## Tuning the width of the top valence band of AgCl (rock salt) by pressure

At which pressure does AgCl (rock salt) reach a width of the top valence band of 3.78 eV, within 0.07 eV? We answer this with PBEsol calculations in the unnamed plane-wave code. Only the settings -1, 0, 0.9, 2.1, 4.5, 9, 15, 22.5 and 30 GPa are available for runs.

Starting at 0 GPa, the calculation yields 2.56 eV. The value is below the target. With only one point, the direction is unclear, so we try 2.1 GPa and get 2.70 eV. The linear estimate from the last two runs is about 18.30 GPa. At 15 GPa, the nearest setting available, the result is 3.33 eV. Drawing a straight line through the last two points puts the target near 24.21 GPa. We run the closest available setting, 22.5 GPa, and get 3.59 eV. Linearly, the last two runs point to about 27.98 GPa. Running at 30 GPa, the nearest available, yields 3.81 eV. That is close enough to the target of 3.78 eV, and the search stops here.